A wanted strain normal to the plane for MgCd2HgS4 (I-42m) by adjusting the biaxial strain in the (001) plane

Calculations with mBEEF in VASP are used to find the biaxial strain in the (001) plane at which the strain normal to the plane of MgCd2HgS4 (I-42m) equals -1.34 % within 0.10 %. Runs are restricted to -1, -0.5, +0.5 and +1 %, and the search is confined to these settings.

At -1 %, the first calculation gives 1.30 %. It is known that a crystal that is stretched in a plane usually gets thinner across it. Because the current value is too high, the next run used -0.5 % and obtained 0.66 %.

The last two runs, joined by a straight line, point to about +1.06 %. At +1 %, the nearest available setting, the result is -1.35 %. That result is within the tolerance, and the search stops after three runs.